Target: a lattice parameter a of 3.557 Å for Zn3Cd3SeS5 (Pmm2), within 0.006 Å. Setting varied: pressure. Each run is calculated with PBEsol in the unnamed code. The set of permitted settings is limited to 0, 4, 8 and 12 GPa.

The initial run is made at 0 GPa and gives 3.680 Å.
8 GPa is chosen next because the value is too high and pressure usually shortens the lattice parameters. The calculation returns 3.590 Å.
The linear estimate from the last two runs is about 10.9 GPa. The run at 12 GPa, the closest available setting, gives 3.554 Å.
The target of 3.557 Å is met within the tolerance after three runs.